At what biaxial strain in the (001) plane does the volume per atom of HfCl4 (P2/c) come to 27.57 Å³, within 0.06 Å³? This is answered by calculations with PBE+D3(BJ), carried out in VASP 6.6.1. The data set contains runs for -1.5, -0.75, 0, +0.75 and +1.5 %, and for no other settings.

The first setting tried is -1.5 %, and the result is 26.71 Å³. The current value is too low, and stretching a crystal usually gives it more volume. The search therefore moves to 0 %, which gives 27.28 Å³. From a straight line through the last two points, the target lies at about +0.76 %. The run at +0.75 %, which is closest to that, gives 27.59 Å³. Since this falls within the tolerance, the search is complete.